Searching crystals of space group P4mm for a target band gap

Which of 15 crystals of space group P4mm has a band gap of 1.81 eV, within 0.10 eV? The band gap is calculated for one candidate at a time. The calculations use AM05 in Quantum ESPRESSO 7.5. These calculations used fixed structures. They had been relaxed earlier with PBEsol.

For each candidate, the mean atomic mass is known in advance. It is shown below.

| candidate | mean atomic mass (u) |
|---|---|
| Ba3ZrTi2O9 | 50 |
| BaSrTi2O6 | 42 |
| PbZrO3 | 69 |
| Co3Cu3Pt2 | 95 |
| HfNb5CN5 | 60 |
| SnPbO3 | 75 |
| ZrNbPb2O6 | 69 |
| ZrNb5CN5 | 53 |
| IrRuSiGe | 99 |
| TaNbP2O10 | 35 |
| In2BiP | 117 |
| Sr2ZrTiO6 | 41 |
| Ba2ZrTiO6 | 51 |
| HfPbO3 | 87 |
| PbTiO3 | 61 |

Earlier results cover crystals of space group P4mm. In them, the band gap is mostly smaller where the mean atomic mass is higher. This helps decide which candidate to try. The first calculation is for ZrNb5CN5. It gives a band gap of 0.00 eV. The value falls short. So the search moves to a lower mean atomic mass. Next is TaNbP2O10, with 35 u. It yields 3.24 eV. A linear estimate points to a mean atomic mass of roughly 43 u. Of the remaining crystals, BaSrTi2O6 is closest, with 42 u. The calculation gives 1.85 eV. The search ends here. This crystal is the one sought.